In this example we had 10 crystals that contain oxygen and wanted to find one with a density of 5.28 g/cm³, within 0.20 g/cm³. We calculated the density with PET-MAD-S 1.6 in UPET, one candidate at a time.

To guide the search, we used the mean atomic mass, which was already known for all candidates. The table below gives it.

```
candidate,structure,mean atomic mass (u)
VGaO4,P2/c,30.78
La2AlGaO6,P4/mmm,47.05
Ir2WMoO10,Cm,58.87
TaO2F,P4_2/mmc,57.99
Sr2PtTeO6,I4/m,59.39
Sr2RuO4,I4/mmm,48.62
Na2CO3,P6_3/mcm,17.66
SrCaZrNbO6,F-43m,40.78
CaSO4,F-43m,22.69
SiGePb2O8,Cmm2,53.59
```

Among crystals that contain oxygen, a higher mean atomic mass had mostly gone together with a higher density in earlier results. This pattern helped us decide which candidate to try.

1. As the first candidate we took Sr2PtTeO6. The result was 7.30 g/cm³.
2. Since the value was too high, the next candidate needed a lower mean atomic mass. We took La2AlGaO6 (47.05 u), which gave 6.96 g/cm³.
3. Too high. We moved to a crystal with a lower mean atomic mass and chose VGaO4, at 30.78 u. Its result was 5.30 g/cm³.

Its result fell within the tolerance of the target, and we ended the search after three runs.